### Adjusting the biaxial strain in the (001) plane to reach a set mean nearest-neighbour distance in K2SnCl6 (Fm-3m)

To establish the biaxial strain in the (001) plane that gives K2SnCl6 (Fm-3m) a mean nearest-neighbour distance of 2.6621 Å (tolerance 0.0010 Å), a series of r2SCAN calculations was performed with GPAW. Runs are available at -2, -1, 0, +1 and +2 % and at no other settings.

The first calculation, at 0 %, gave 2.6811 Å. It is known that stretching a crystal usually moves its atoms apart. With the current value too high, the search moved to -1 %, where the result was 2.6717 Å. A straight line through the last two points reaches the target at about -2.0 %. The nearest available setting is -2 %, which gave 2.6621 Å. With this value inside the tolerance, the search was concluded.